### Finding the biaxial strain in the (001) plane that gives CoNiSi4 (P4/mmm) a chosen mean nearest-neighbour distance

At which biaxial strain in the (001) plane does the mean nearest-neighbour distance of CoNiSi4 (P4/mmm) come to 2.3138 Å, within 0.0009 Å? The following runs with MACE-MPA-0 in MACE settle this. The available settings are -3.6, -2.4, -1.2 and 0 %. Calculations at any other setting cannot be requested.

The search begins with a run at -3.6 %, which gives 2.3082 Å. The current value is too low. Since stretching a crystal usually moves its atoms apart, the next setting has to lie on the side that corrects this, which is -2.4 %. It gives 2.3137 Å. With that, the target is reached within the tolerance and the workflow stops.